## A search over biaxial strain in the (010) plane for the wanted minimum direct gap of Sn4AsClF4 (Cm)

Which biaxial strain in the (010) plane brings the minimum direct gap of Sn4AsClF4 (Cm) to 0.62 eV? We accept anything within 0.01 eV. To find out, we run rev-vdW-DF2 in Quantum ESPRESSO. Nothing between the listed points is computed. The available settings are 0, +1, +2 and +3 %.

First try: +3 %. That gives 0.71 eV. With the extreme setting yielding an excessive value in the first run, the remaining candidates all lie on a single side. The subsequent calculation at +1 % returns 0.62 eV. This is close enough. The run at +1 % gives 0.62 eV. The search needed two runs.